One at a time, 9 crystals that contain oxygen are calculated with WC in SIESTA 5.4.2 until one has a band gap of 2.457 eV, within 0.200 eV. Relaxation of the structures was done separately, with LDA. For all candidates the mean atomic mass is known beforehand:

```
candidate           mean atomic mass (u)
LaTaO4 (P-4m2)                      64.0
ScInCu2O4 (P-3m1)                   43.9
La2RuSbO6 (Fm-3m)                   59.7
La2AlRuO6 (P4/mmm)                  50.2
ZrHf2TiO8 (Pmm2)                    52.0
GaInO3 (P6_3/mmc)                   46.5
MgSiO3 (Pbcn)                       20.1
ZrO2 (P2_1/c)                       41.1
Li2SiGeO5 (Cc)                      21.6
```

The choice is guided by earlier results for crystals that contain oxygen: where the mean atomic mass is higher, values of band gap are mostly lower.

Calculated first, Li2SiGeO5 gives 4.325 eV.

This is more than the target, which points toward a higher mean atomic mass. ZrO2, with 41.1 u, gives 3.567 eV.

The value is too high, so La2AlRuO6 is tried next for its higher mean atomic mass of 50.2 u. It gives 0.000 eV.

A linear estimate from the last two results points to a mean atomic mass of about 43.9 u. The nearest remaining candidate is ScInCu2O4, at 43.9 u, which gives 0.838 eV.

For a target of 2.457 eV, the search rule and the results so far narrow the mean atomic mass to between 41.1 u and 43.9 u. No untried candidate lies in this interval, so the search stops here. The closest result remains 3.567 eV, for ZrO2.